**Screening crystals that contain aluminium for a target net spin moment per atom**

Candidates: 11 crystals that contain aluminium. Target net spin moment per atom 0.53 μB ± 0.07 μB. One calculation per candidate, PBE+U, VASP. Volume per atom for each candidate, from earlier calculations:

```
candidate     structure  volume per atom (Å³)
Mn4Al2In3O14       P321                  11.8
Al4CdCuO8         F-43m                  10.3
AlCoAgF6           P321                  12.8
Gd5Al9Ga6          R-3m                  19.8
Gd2Al5Ga           Cmcm                  20.6
BaCr2Al2O7         Cmcm                  13.1
Gd2Al2Re3B4        C2/c                  14.3
Eu2Al2GaGe4        Cmce                  21.3
Eu3AlBi3           Cmce                  36.1
GdAl3C3        P6_3/mmc                  12.9
ZnAlFeO4           Imma                  10.4
```

Previous results for crystals that contain aluminium: larger volume per atom, mostly larger net spin moment per atom. Used to order the candidates.

First candidate: Al4CdCuO8. Net spin moment per atom: 0.07 μB. Below target, so larger volume per atom next: BaCr2Al2O7, volume per atom 13.1 Å³, gives 0.50 μB. This is the crystal sought. Search closed.